On the choice of pressure that gives Al5Cu4Ag3 (Cmm2) a desired lattice parameter a

We ask what pressure brings the lattice parameter a of Al5Cu4Ag3 (Cmm2) to 4.819 Å, allowing a deviation of 0.010 Å. The answer is sought through calculations with PET-OMat-S in UPET. The calculations, however, can be carried out only at the settings 0, 5, 10 and 20 GPa, and the answer must therefore be sought among these values.

A first calculation at 0 GPa yields 4.904 Å.

It is known that pressure usually shortens the lattice parameters. With the current value too high, this fixes the side on which the search must continue, and the run with 5 GPa returned 4.820 Å.

This meets the target 4.819 Å within the tolerance, which concludes the search after two runs.